The task is to find, among 12 crystals that contain carbon, a crystal whose band gap is 2.528 eV within 0.200 eV. Each candidate is computed in turn with HSE03 in the unnamed plane-wave code. Structural relaxation was not part of these runs: it had been done before with PBEsol. We start from the mean atomic mass, which is known for all candidates:

| candidate | structure | mean atomic mass (u) |
|---|---|---|
| Ge3CO8 | C2 | 29.8 |
| Zr4Bi4C | I4/mmm | 134.8 |
| Si3GeSnC | P1 | 47.9 |
| MgMnC2O6 | R-3 | 19.9 |
| TiVCN | P3m1 | 31.2 |
| MnNiC2O6 | R-3 | 23.4 |
| ZrSiC2 | P6_3mc | 35.8 |
| B3PC6N2 | P1 | 13.6 |
| ZrCrCN | P3m1 | 42.3 |
| Zr4Sb4C | I4/mmm | 96.0 |
| HfCrCN | P3m1 | 64.1 |
| HfSiC2 | P6_3mc | 57.6 |

Here we rely on earlier results for crystals that contain carbon, in which a higher mean atomic mass mostly goes together with a smaller band gap.

We begin with TiVCN and obtain 0.000 eV. Too low, then. Next is B3PC6N2, whose mean atomic mass of 13.6 u is lower, and it yields 2.557 eV. Here we have found the crystal in question, and no further run is needed.